The search covers 11 films with (100) faces and seeks an ionisation energy of 4.52 eV, within 0.06 eV. Each step is one PBE calculation in GPAW 26.7.0. All calculations use structures relaxed earlier with PBEsol.

Earlier calculations give the band gap of each candidate:

```
candidate,crystal structure,film,band gap (eV)
Si5Ge(100),I-4m2,"5.8 Å, H-capped",1.552
GaAlN2(100),Pmn2_1,9.4 Å,2.493
AlGa2P3(100),I-4m2,5.8 Å,0.432
HfO2(100),–,"7 Å, O at the surface",3.690
LiZnPS4(100),I-4,14.3 Å,2.616
BaLiGaP2(100),I-4m2,4.0 Å,0.963
GaInSb2(100),Pmn2_1,8.9 Å,0.997
CsCNO(100),Pnma,11.7 Å,4.394
In2CuPS2(100),I-4m2,8.0 Å,0.329
Rb2S3(100),Cmc2_1,3.7 Å,1.530
Te8S(100),C2,14.7 Å,0.526
```

The choice uses a trend from earlier results for films with (100) faces: where the band gap is larger, the ionisation energy is mostly higher.

First candidate: Si5Ge(100), with 4.73 eV.

Too high, so next a crystal with a smaller band gap: GaInSb2(100), at 0.997 eV. It gives 4.77 eV.

GaInSb2(100) moved the result away from the target, against the rule of thumb. So band gap is not all that counts. The search continues. Since the value is too high, the next candidate has a smaller band gap: Te8S(100), with 0.526 eV. Result: 4.53 eV.

This matches the target of 4.52 eV, so this crystal is the one sought. The search ends after three runs.